For InS (C2/m), the biaxial strain in the (001) plane giving a minimum direct gap of 2.84 eV within 0.02 eV is located with r2SCAN0 calculations in the unnamed code. The calculations were based on structures previously relaxed with PBE+D3(BJ). Calculations can be carried out only at -1, -0.5, 0, +0.5 and +1 %.

Starting at 0 %, the result is 2.99 eV. The value is too high. To find which way to go, a run at +0.5 % is made, giving 2.91 eV. Linear estimation from the last two runs gives about +0.94 %. The run is made at +1 %, the closest available, with the result 2.83 eV. This result lies within the tolerance of the target value, so no further runs were made.

For reference, the runs are tabulated below in the order of execution.

| strain (%) | minimum direct gap (eV) |
|---|---|
| 0 | 2.99 |
| 0.5 | 2.91 |
| 1 | 2.83 |